The search covers 12 crystals of space group Fm-3m that contain chlorine, with a band gap of 4.077 eV, within 0.100 eV, as the aim. One candidate at a time is calculated with PBEsol in Quantum ESPRESSO.

Earlier calculations supply the volume per atom of the candidates, which the table below collects.

| candidate | volume per atom (Å³) |
|---|---|
| Rb3BiCl6 | 37.4 |
| Rb2SnCl6 | 28.6 |
| K2WCl6 | 25.2 |
| K2TeCl6 | 28.4 |
| Rb2TeCl6 | 29.6 |
| Cs3ScCl6 | 36.0 |
| K3ScCl6 | 30.5 |
| Cs2PbCl6 | 31.4 |
| Cs3BiCl6 | 40.6 |
| Na2TiCl6 | 23.8 |
| Cs2SnCl6 | 30.7 |
| Cs2TeCl6 | 31.5 |

The choice is guided by earlier results for crystals of space group Fm-3m that contain chlorine, in which the band gap is mostly larger where the volume per atom is larger. The calculation for K2TeCl6, taken first, yields 2.361 eV. Since the result is too low, Cs3ScCl6 is taken next, with its larger volume per atom of 36.0 Å³. It gives 4.152 eV. The result for Cs3ScCl6, 4.152 eV, lies within the tolerance, and the search ends after two runs.